In this section, 11 crystals of space group R3m that contain silicon were searched for one with a maximum atomic spin moment of 2.7 μB to within 0.1 μB. The runs were made one after another with PBEsol in VASP.

Values of the mean nearest-neighbour distance, known for each candidate from earlier work, are given in the table below.

```json
[
  {"candidate": "NbCrSiC", "mean nearest-neighbour distance (Å)": 2.163},
  {"candidate": "Fe3Co3Si2", "mean nearest-neighbour distance (Å)": 2.392},
  {"candidate": "V2NiIrSi2", "mean nearest-neighbour distance (Å)": 2.368},
  {"candidate": "V2NiPtSi2", "mean nearest-neighbour distance (Å)": 2.358},
  {"candidate": "V2NiPdSi2", "mean nearest-neighbour distance (Å)": 2.361},
  {"candidate": "VSi4C5", "mean nearest-neighbour distance (Å)": 1.890},
  {"candidate": "TiCrSiN", "mean nearest-neighbour distance (Å)": 2.121},
  {"candidate": "HfVSiC", "mean nearest-neighbour distance (Å)": 2.230},
  {"candidate": "Co3Si2SeS", "mean nearest-neighbour distance (Å)": 2.214},
  {"candidate": "V2CoNiSi2", "mean nearest-neighbour distance (Å)": 2.317},
  {"candidate": "VCrSiC", "mean nearest-neighbour distance (Å)": 2.110}
]
```

For crystals of space group R3m that contain silicon, earlier work had found that the maximum atomic spin moment tended to be larger when the mean nearest-neighbour distance was larger. This served as a guide in choosing candidates. For Co3Si2SeS, the first candidate, the maximum atomic spin moment was 0.1 μB. Since the result was too low, the search moved to V2NiIrSi2, a crystal with a larger mean nearest-neighbour distance of 2.368 Å. Its value was 0.7 μB. As the value was below the target, Fe3Co3Si2 was calculated next, having a larger mean nearest-neighbour distance, 2.392 Å. It gave 2.7 μB. This crystal matched the target, and the search was complete after three runs.